For K2CuAs (Cmcm), the pressure that gives a mean nearest-neighbour distance of 2.8283 Å, within 0.0040 Å, is sought with PET-MAD-S 1.6 calculations in UPET. The search is limited to runs at 0, 1.5, 3 and 4.5 GPa.

The first run, at 3 GPa, gives 2.7962 Å.

So far the result is too low, and pressure usually brings the atoms closer together. The search therefore moves to 0 GPa: 2.8582 Å.

On a straight line through the last two points, the target lies at about 1.4 GPa. A run at the nearest setting, 1.5 GPa, gives 2.8274 Å.

This is within tolerance of the target, 2.8283 Å, and the search ends after three runs.

Table of runs, in order of execution:

| pressure (GPa) | mean nearest-neighbour distance (Å) |
|---|---|
| 3 | 2.7962 |
| 0 | 2.8582 |
| 1.5 | 2.8274 |